Among 15 crystals that contain gold, one with a maximum zone-centre phonon frequency without LO shift of 498 cm⁻¹ within 20 cm⁻¹ is the goal. We compute the maximum zone-centre phonon frequency without LO shift candidate by candidate with SevenNet-0 in SevenNet.

For each candidate, earlier calculations already provide the mean nearest-neighbour distance. The following table summarises these values.

| candidate | structure | mean nearest-neighbour distance (Å) |
|---|---|---|
| In7Au4Sb | R3m | 2.887 |
| CuAu3Sn4 | C2/m | 2.764 |
| K5AuSeC | R3m | 2.835 |
| Ga4NiCu4Au | P4mm | 2.556 |
| Ag2Au2TeSe | Amm2 | 2.633 |
| Rb2CuAuO4 | Amm2 | 2.116 |
| BaAuSi2Ge | I4mm | 2.735 |
| ThAu2 | P6/mmm | 2.966 |
| Ag2Au2SeO | Amm2 | 2.260 |
| In8Cu5Au3 | P-3m1 | 2.669 |
| MgAu2 | cubic Laves | 2.914 |
| InAuSb | P4/nmm | 2.931 |
| AlGaAuSb3 | Imm2 | 2.690 |
| GaAuO3 | C2/c | 2.007 |
| YTi2AuO6 | Pmn2_1 | 1.955 |

Earlier results for crystals that contain gold show that those with a larger mean nearest-neighbour distance mostly have a lower maximum zone-centre phonon frequency without LO shift, and this guides the choice of the next candidate. We begin with GaAuO3 and obtain 593 cm⁻¹. Too high, so we pick a crystal with a larger mean nearest-neighbour distance. The choice is Rb2CuAuO4, at 2.116 Å, which gives 587 cm⁻¹. Since the value is too high, the search moves to Ag2Au2SeO, whose mean nearest-neighbour distance is larger at 2.260 Å. Its result is 487 cm⁻¹. This meets the target of 498 cm⁻¹, so this crystal is the one sought.